A target ionisation energy among films that contain tin

Target: an ionisation energy of 4.67 eV, within 0.10 eV. Candidates: 10 films that contain tin. Each is calculated in turn with LDA, using GPAW.

The band gap of each candidate is known from earlier calculations and listed below.

```
candidate,crystal structure,film,band gap (eV)
HfSnO4(100),Cmmm,13.4 Å,1.599
BaSnS2(010),P2_1/c,17.8 Å,1.622
GeSnTe2(010),Cm,8.5 Å,0.438
Si2GeSn(100),Pmma,"8.0 Å, H-capped",0.392
Si2Ge2SnC(11-20),P3m1,3.8 Å,0.591
SiSn(0001),R-3m,"20.6 Å, H-capped",0.487
SnSiO4(010),Cmmm,12.8 Å,1.638
CdSnO3(0001),–,"15 Å, Cd at the surface",1.524
ZnSnP2(110),I-42d,7.9 Å,0.557
ZrSnS4(110),Imma,7.6 Å,0.855
```

Guide: among films that contain tin, earlier results link a larger band gap with a higher ionisation energy in most cases. Starting with ZrSnS4(110), the calculation gives 6.32 eV. To lower the result, the next crystal has a smaller band gap: GeSnTe2(010), 0.438 eV, giving 4.68 eV. The search is over: this is the crystal sought. Total: two runs.